To determine at which biaxial strain in the (110) plane the mean nearest-neighbour distance of SiO2 (rutile) comes to 1.777 Å (within 0.002 Å), we performed a series of LDA calculations with SIESTA. Runs can be carried out only at 0, +1.5, +3 and +4.5 %, with no intermediate settings.

Starting at 0 %, we obtain 1.760 Å. It is known that stretching a crystal usually moves its atoms apart. As the value reached so far is too low, the search moves to the side this points to, where +3 % gives 1.790 Å.

From a straight line through the last two points, the target should lie at roughly +1.7 %. The run at +1.5 %, the nearest setting available, yields 1.777 Å. This agrees with the target of 1.777 Å within the tolerance, and the search therefore ends here.